### The mean nearest-neighbour distance of Si2GeSn3N8 (Pm) as a function of biaxial strain in the (010) plane

At what biaxial strain in the (010) plane would the mean nearest-neighbour distance of Si2GeSn3N8 (Pm) reach 1.845 Å, within 0.001 Å? Calculations with PBE+D3(BJ) in SIESTA were used to find out. Only a fixed set of settings was available for the simulations: -1.6, -0.8, 0, +0.8 and +1.6 %.

At 0 %, the starting point, the result was 1.855 Å.

The value so far was too high. Since stretching a crystal usually moves its atoms apart, the next run used -1.6 %, which gave 1.845 Å. That was close enough to 1.845 Å, and the search ended after two runs.